The aim is an effective electron mass of 0.763 mₑ for CO2 (Pbcn), within 0.006 mₑ, by changing the pressure. Each setting was calculated with PBEsol+D3(BJ), using Quantum ESPRESSO 7.5. The structures were not relaxed with the same method. That step had been done with HSE06+D3 beforehand. Keep in mind that we can only run the calculations at 0, 1.5, 3, 4.5 and 6 GPa, so the answer has to be one of those settings.

The first run, at 6 GPa, gives 0.862 mₑ.

Starting at an extreme setting has a useful consequence here: the value was too high, so every remaining candidate lies on the same side. The next run used 4.5 GPa and returned 0.802 mₑ.

Drawing a straight line through the last two results puts the target at roughly 3.5 GPa. The closest setting I could use is 3 GPa, and it gives 0.766 mₑ.

That is within the tolerance, so the search stops here.